Screening crystals of space group Amm2 for a target formation energy

The question is which of 11 crystals of space group Amm2 has a formation energy of −0.529 eV/atom, to within 0.100 eV/atom. The formation energy is calculated for one candidate at a time with PBEsol in VASP 6.6.1.

Earlier calculations give the following values of mean nearest-neighbour distance for the candidates.

| candidate | mean nearest-neighbour distance (Å) |
|---|---|
| Zr2Ru3MoSi3 | 2.517 |
| Hf2NbSnO8 | 2.040 |
| PdPt3Si4 | 2.431 |
| In2Cu3Ag | 2.658 |
| HfWO5 | 1.908 |
| Sr3Ca3Zn2Au2 | 3.084 |
| WSiO5 | 1.815 |
| TiPdSi4 | 2.528 |
| Al2CuRu | 2.543 |
| YPt2Mo | 2.762 |
| Ga2In2SbP3 | 2.463 |

Among crystals of space group Amm2, a larger mean nearest-neighbour distance has mostly gone with a higher formation energy in earlier results. The search uses this as a guide.

The first candidate is Sr3Ca3Zn2Au2, and its formation energy comes out as −0.389 eV/atom. As the result is above the target, the next candidate should have a smaller mean nearest-neighbour distance. YPt2Mo, at 2.762 Å, comes out at −0.464 eV/atom. That matches the target of −0.529 eV/atom. Search closed after two runs.